We need the biaxial strain in the (100) plane that brings the volume per atom of HfTi3CN3 (Amm2) to 10.47 Å³, within 0.02 Å³. Runs are made with PBE in VASP. Runs are possible at 0, +0.75, +1.5 and +2.25 % only.

We begin at 0 % and get 10.35 Å³.

The value so far is too low. Since stretching a crystal usually gives it more volume, the next setting is +0.75 %. It gives 10.46 Å³. This is within the tolerance. The search ends after two runs.